# On the biaxial strain in the (001) plane required for a prescribed mean nearest-neighbour distance of MnCdTe2 (Cm)

This study seeks the biaxial strain in the (001) plane that brings the mean nearest-neighbour distance of MnCdTe2 (Cm) to 2.7205 Å, within 0.0020 Å, by means of PBEsol calculations with VASP. The available runs are restricted to settings of -2, -1, 0, +1 and +2 %.

An initial calculation at +1 % yields 2.7121 Å.

The current value is too low. As stretching a crystal usually moves its atoms apart, the appropriate next setting is +2 %, for which the calculation returned 2.7206 Å.

This falls within the tolerance, and the search is accordingly concluded.

Between the runs, a value of exactly 2.7205 Å is expected near +1.99 %.